Goal: an electron affinity of 3.90 eV, within 0.08 eV, among 9 films with (001) faces that contain oxygen. The electron affinity comes from r2SCAN calculations in VASP, one candidate at a time. Before these calculations, all structures were relaxed with PBEsol. Earlier calculations provide the band gap for all candidates, listed here.

```
candidate,crystal structure,film,band gap (eV)
TiMoN2O2(001),C2/m,18.9 Å,1.594
YNbO4(001),P2/c,10.5 Å,3.873
CrO2(001),P4_2/mnm,5.8 Å,1.027
GeO2(001),rutile,4.3 Å,0.992
NbInO4(001),P2/c,7.7 Å,3.124
TiSiO4(001),P2_1,4.8 Å,1.244
SiO2(001),–,"9 Å, O at the surface",4.229
Ta2O5(001),C2/c,13.4 Å,3.086
Mg3Zn2O5(001),Immm,7.5 Å,1.436
```

For films with (001) faces that contain oxygen, earlier results suggest that a larger band gap mostly goes with a smaller electron affinity, and the choice of candidates follows this. Starting with YNbO4(001), the electron affinity is 3.61 eV. Too low, so I pick Ta2O5(001), whose band gap is smaller at 3.086 eV. Its result is 5.68 eV. Since the value is too high, a larger band gap is needed. NbInO4(001) has 3.124 eV and gives 3.71 eV. Summary after three runs: the search found no crystal. With 3.90 eV as the target, the search rule and the results in hand place the wanted band gap between 3.086 eV and 3.124 eV, and no remaining candidate has a value there. The closest result was 3.71 eV, for NbInO4(001).